The aim is to find, among 8 crystals that contain calcium, a crystal with a minimum direct gap of 4.61 eV, to within 0.10 eV. Each candidate is calculated in turn with HSE06@PBE in GPAW. The geometries come from an earlier relaxation with PBE.

Each candidate's mean atomic mass is known in advance. The table gives it.

| candidate | structure | mean atomic mass (u) |
|---|---|---|
| Ba2CaTeO6 | I4/m | 53.8 |
| CaZn5O6 | P31m | 38.6 |
| Ca4Sb2O | I4/mmm | 60.0 |
| BaCaZr2O6 | Amm2 | 45.6 |
| Ca4TeCI2 | C2/m | 69.2 |
| CaIF | P6_3/mmc | 62.0 |
| CaHF | half-Heusler | 20.0 |
| Ca4Al6O13 | I-43m | 23.1 |

I rely on a trend from earlier results for crystals that contain calcium: those whose mean atomic mass is higher mostly have a minimum direct gap that is smaller.

First, CaZn5O6: 2.87 eV.

That is too low, so I turn to a crystal with a lower mean atomic mass: CaHF, at 20.0 u. It gives 6.57 eV.

The result is above the target. Next is Ca4Al6O13, whose mean atomic mass is higher at 23.1 u. It gives 5.49 eV.

Outcome: no match. By my results and the rule guiding the search, the wanted mean atomic mass lies between 23.1 u and 38.6 u. None of the candidates I have not yet tried falls inside those bounds. The closest was Ca4Al6O13, at 5.49 eV.